This search looks for the biaxial strain in the (100) plane at which Si3Ge3N8 (Pm) has a density of 4.24 g/cm³, within 0.01 g/cm³. Each run uses PBE in GPAW 26.7.0. Runs are available only at -2.4, -1.2, 0, +1.2 and +2.4 %.

The search starts at 0 %. The result is 4.18 g/cm³.

The last result was too low. The next setting was chosen on the side indicated by a known effect. That effect is that stretching a crystal usually lowers its density. With −1.2 %, the value is 4.24 g/cm³.

No further runs are needed. The tolerance is met.